## Surface energy among films with (001) faces that contain indium

The task is to find, among 14 films with (001) faces that contain indium, one with a surface energy of 0.5 J/m², within 0.1 J/m². Candidates are calculated one by one with r2SCAN in VASP 6.6.1.

The table lists the mean nearest-neighbour distance of each candidate. The values come from earlier calculations.

```json
[
  {"candidate": "AlGaInN3(001)", "crystal structure": "P2_1", "film": "9.8 Å", "mean nearest-neighbour distance (Å)": 1.90},
  {"candidate": "InCl(001)", "crystal structure": "Cmcm", "film": "9.0 Å", "mean nearest-neighbour distance (Å)": 2.80},
  {"candidate": "MgInBr3(001)", "crystal structure": "Pnma", "film": "15.1 Å", "mean nearest-neighbour distance (Å)": 2.74},
  {"candidate": "NbInO4(001)", "crystal structure": "P2/c", "film": "7.7 Å", "mean nearest-neighbour distance (Å)": 1.93},
  {"candidate": "InN(001)", "crystal structure": "rock salt", "film": "7.0 Å", "mean nearest-neighbour distance (Å)": 2.31},
  {"candidate": "In2O3(001)", "crystal structure": "C2/m", "film": "6.6 Å", "mean nearest-neighbour distance (Å)": 2.15},
  {"candidate": "In3Ru(001)", "crystal structure": "P4_2/mnm", "film": "3.6 Å", "mean nearest-neighbour distance (Å)": 2.70},
  {"candidate": "InI(001)", "crystal structure": "Cmcm", "film": "11.7 Å", "mean nearest-neighbour distance (Å)": 3.19},
  {"candidate": "In(001)", "crystal structure": "I-43d", "film": "7.3 Å", "mean nearest-neighbour distance (Å)": 3.13},
  {"candidate": "Ta4InTe4Se4(001)", "crystal structure": "F-43m", "film": "5.5 Å", "mean nearest-neighbour distance (Å)": 2.62},
  {"candidate": "GaInS3(001)", "crystal structure": "C2/m", "film": "21.0 Å", "mean nearest-neighbour distance (Å)": 2.34},
  {"candidate": "In2AsP(001)", "crystal structure": "P2_13", "film": "11.1 Å", "mean nearest-neighbour distance (Å)": 2.54},
  {"candidate": "In2Ni3Sb2(001)", "crystal structure": "C2/m", "film": "9.9 Å", "mean nearest-neighbour distance (Å)": 2.52},
  {"candidate": "InAs(001)", "crystal structure": "Pa-3", "film": "3.7 Å", "mean nearest-neighbour distance (Å)": 2.59}
]
```

For films with (001) faces that contain indium, a larger mean nearest-neighbour distance mostly goes with a lower surface energy. We use this to pick the next candidate. The first candidate is InI(001). Its surface energy comes out at 0.2 J/m². Since the result is too low, the next candidate has a smaller mean nearest-neighbour distance. This is In(001), with 3.13 Å. Its result: 0.4 J/m². The tolerance is met, so this is the crystal we wanted.